# TiN (rock salt): setting the lattice parameter a by share of N replaced by C

We look for the share of N replaced by C that brings the lattice parameter a of TiN (rock salt) to 4.2478 Å (tolerance 0.0040 Å), calculating with PBEsol in the unnamed plane-wave code. Only the settings 0, 25, 50, 75 and 100 % are available for runs.

Starting at 75 %, the result is 4.2691 Å. That is too high, and one run does not show which way to go, so a second run is made at 100 %. It gives 4.2933 Å. From a linear estimate the target lies at about 53 %. Running at the nearest setting, 50 %, yields 4.2462 Å. That is close enough to the target of 4.2478 Å, and no further runs are needed.

The runs discussed on this page are summarised in the table below, in the order they were made.

| share replaced (%) | a (Å) |
|---|---|
| 75 | 4.2691 |
| 100 | 4.2933 |
| 50 | 4.2462 |